Calculations (LDA, CP2K 2026.2) are used to find at which biaxial strain in the (001) plane the minimum direct gap of SnO2 (rutile) equals 1.07 eV, to within 0.02 eV. No settings other than -1.6, -0.8, 0, +0.8 and +1.6 % can be run.

At −1.6 %, 1.25 eV is obtained.

Since the first run, at the outermost setting, came out too high, the search is confined to the settings on one side of it. The next run, at −0.8 %, gave 1.17 eV.

The last two runs, joined by a straight line, put the target near +0.20 %. At 0 %, the nearest available setting, 1.08 eV is obtained.

The result lies within the tolerance of the target, so the search was ended after three runs.